This search asks at which biaxial strain in the (110) plane the band gap of Rb2SnBr6 (Fm-3m) reaches 2.902 eV, within 0.006 eV. PBE0@PBE calculations in GPAW answer it. All structures use geometries that PBEsol relaxed beforehand. Runs exist only at the following settings: -1.5, 0, +1.5 and +3 %.

At 0 %, the first calculation yields 2.979 eV. Too high, but one run leaves the direction unknown. We therefore run at +3 %, which yields 3.014 eV. We reverse the direction and run at −1.5 %, which returns 2.901 eV. This value falls within the tolerance of the target, so the search ends here after three runs. Interpolated between the runs, exactly 2.902 eV corresponds to about −1.48 %.